At which biaxial strain in the (010) plane does the mean nearest-neighbour distance of Si6GeC (Pm) reach 2.179 Å, within 0.002 Å? Calculations with PBEsol in GPAW answer this. Calculations can only be carried out at the following settings: 0, +1, +2 and +3 %.

The search begins with a run at 0 %, which gives 2.146 Å.

The value so far is too low. Since stretching a crystal usually moves its atoms apart, the next setting to try is +2 %, which gives 2.167 Å.

A straight line through the last two runs reaches the target at about +3.1 %. The nearest available setting is +3 %, which gives 2.178 Å.

Since this value lies within the tolerance, no further run is needed.

For reference, all runs from this solution are collected here in the order they were carried out.

```
strain (%)  mean nearest-neighbour distance (Å)
0                                         2.146
2                                         2.167
3                                         2.178
```